This section follows a search for the pressure that brings the density of Al8Co3Ni2Cu3 (Pmm2) to 6.03 g/cm³, with a tolerance of 0.03 g/cm³, based on SevenNet-0 runs in SevenNet. Runs are available at 0, 5, 10 and 20 GPa and at no other settings, which means the setting in question can only be one of these.

The search begins at 10 GPa, where the result is 6.21 g/cm³.

It is known that pressure raises the density. With the current value too high, this pointed the search toward 5 GPa, and the run there gave 6.04 g/cm³.

This lies within the tolerance, so the search ends here after two runs.